# Finding a target density of states near the Fermi level among crystals with the rock-salt structure

The aim is to find, among 11 crystals with the rock-salt structure, one with a density of states near the Fermi level of 0.321 states/eV per atom, to within 0.009 states/eV per atom. Candidates are calculated one after another with PBEsol+D3, using GPAW 26.7.0. Below, the candidates are listed with their known mean atomic masses.

```
candidate,mean atomic mass (u)
GaP,50
SiC,20
InP,73
InSe,97
GaAs,72
GaS,51
AlP,29
AlAs,51
InAs,95
InTe,121
BP,21
```

Among crystals with the rock-salt structure, a higher mean atomic mass has mostly gone with a higher density of states near the Fermi level in earlier results. The search uses this to pick candidates.

The search begins with InSe, whose density of states near the Fermi level is 0.462 states/eV per atom. The result is too high. We move to a crystal with a lower mean atomic mass, GaS (51 u), which gives 0.399 states/eV per atom. Above the target. Next is AlP, with a mean atomic mass of 29 u, which is lower. The calculation gives 0.321 states/eV per atom. The result is within the tolerance. This is the crystal we were searching for.